## Crystals of space group C2/m: crystal with a given shear modulus

Target: a shear modulus of 32.60 GPa within 5.00 GPa. Candidates: 10 crystals of space group C2/m. Calculations: HSE06, the unnamed code, one at a time. Earlier calculations give the following values of volume per atom for the candidates.

```
candidate	volume per atom (Å³)
ScIn2Cu3O6	13.444
Cd5PbS6	21.266
MgSb2O6	12.329
VMoSi4	12.852
Ba2SrCaLi4Bi4	30.246
NbW4Mo	16.015
Ti2Co3PtIr2	12.920
CdPb5S6	25.600
HfZn3Al2Ga	18.254
LaGa2Ag3O6	14.035
```

Among crystals of space group C2/m, a larger volume per atom has mostly gone with a lower shear modulus in earlier results. The choice of candidate follows this trend.

The first candidate is CdPb5S6. Its shear modulus: 27.14 GPa. Below the target, so the choice moves to a smaller volume per atom. Cd5PbS6 (21.266 Å³) gives 32.98 GPa. The target is 32.60 GPa, and this crystal meets it. Total: two runs.